Among 12 crystals of four elements, I looked for one with a band gap of 2.21 eV, within 0.10 eV, calculating the band gap with r2SCAN in the unnamed plane-wave code for one candidate at a time. As a starting point, here are the formation energies of the candidates from earlier calculations.

```
candidate            formation energy (eV/atom)
Na3Y3Se2S4 (P-1)                         −2.113
Al3Ga2InN6 (P31m)                        −1.012
AlGaInSb3 (P6_3mc)                       −0.213
HfZn4SiO8 (I-4)                          −2.277
HfTiGe2O6 (P4/mmm)                       −2.140
TiNb2CN2 (P3m1)                          −1.195
ZrTi2WN2 (Amm2)                          −1.096
ZrTiGe2O6 (I4mm)                         −2.345
K2TaNbO6 (I4mm)                          −2.849
ZrHfIn3Au3 (Fmm2)                        −0.362
Fe4CoNi2Pt (P4/mmm)                      −0.145
PdPtSiGe (Pmc2_1)                        −0.522
```

In earlier results for crystals of four elements, the formation energies and band gaps mostly move in opposite directions, a higher formation energy going with a smaller band gap. I used this when choosing among the candidates. The search began with TiNb2CN2, which gave 0.00 eV. Since this falls short of the target, I turned to a crystal with a lower formation energy, namely K2TaNbO6 (−2.849 eV/atom), and obtained 2.27 eV. This is the crystal I was looking for, so the search ends here.